We want the biaxial strain in the (0001) plane at which MoN (P6_3/mmc) has a mean nearest-neighbour distance of 2.1691 Å, to within 0.0010 Å, and we find it with r2SCAN calculations in the unnamed plane-wave code. Results can be obtained for -0.8, 0, +0.8 and +1.6 % and nothing in between.

A first calculation at 0 % yields 2.1561 Å.

Physics gives a clear hint here, since stretching a crystal usually moves its atoms apart. As the value so far is too low, the next step is +1.6 %, which yields 2.1692 Å.

This is close enough to the target of 2.1691 Å, and the search stops.